The question is which of 12 crystals that contain gallium reaches an effective hole mass of 0.40 mₑ, to within 0.04 mₑ. Each candidate is calculated in turn using r2SCAN in the unnamed plane-wave code.

Earlier calculations give the following values of band gap for the candidates.

```
candidate          band gap (eV)
Al2GaB2As5 (Imm2)           0.67
Ga3CuP2S2 (P-4m2)           1.07
Ga3SbAsP (Cm)               0.58
Sc2AlGaO6 (P-6m2)           3.87
AlGaInAs3 (Cc)              1.12
GaB2SbAs2 (P3m1)            0.54
GaIn3SbP3 (R3m)             0.41
Li2AlGaO4 (C2/m)            5.71
Ga2In3N5 (Imm2)             0.45
Ga6AsN5 (P31m)              1.44
GaB2SbP2 (P3m1)             0.44
Al5GaAs3P2N (Cm)            0.43
```

Among crystals that contain gallium, a larger band gap has mostly come with a larger effective hole mass in earlier results. The search used this to decide which candidate to try.

The first calculation, for GaB2SbP2, gives 0.23 mₑ. Because this is too low, we move to a larger band gap and calculate Ga3CuP2S2, whose band gap is 1.07 eV. This gives 0.43 mₑ. This crystal is therefore the one the search was looking for.